I looked for the pressure at which the lattice parameter a of AlNiRu2 (Heusler) comes to 5.905 Å, within 0.003 Å, using SevenNet-l3i5 in SevenNet 0.13.0. The available settings for runs are 0, 2, 4, 6 and 8 GPa, and no others.

Starting at 6 GPa gives 5.874 Å. The value so far is too low. Since pressure usually shortens the lattice parameters, the next run was 4 GPa, which gave 5.889 Å. Drawing a straight line through the last two results puts the target near 1.9 GPa. I ran the nearest setting, 2 GPa, and got 5.905 Å. This meets the target of 5.905 Å within the tolerance, and the search stops after three runs.

For reference, the full list of runs, oldest first:

```
pressure (GPa)  a (Å)
6               5.874
4               5.889
2               5.905
```